The pressure at which Si (diamond) reaches the wanted mean nearest-neighbour distance

For Si (diamond), we want a mean nearest-neighbour distance of 2.345 Å (within 0.001 Å) and ask which pressure gives it. Calculations with PBEsol in VASP 6.6.1 were used to find out. Only the settings 0, 0.5, 1 and 1.5 GPa were possible for the runs.

We started at 0.5 GPa and got 2.349 Å. Since pressure usually brings the atoms closer together and our value was too high, it made sense to try 1.5 GPa next. That run gave 2.341 Å. Drawing a straight line through the last two results puts the target near 1.00 GPa, so we ran the closest available setting, 1 GPa, and got 2.345 Å. That is within the tolerance, so the search stops here.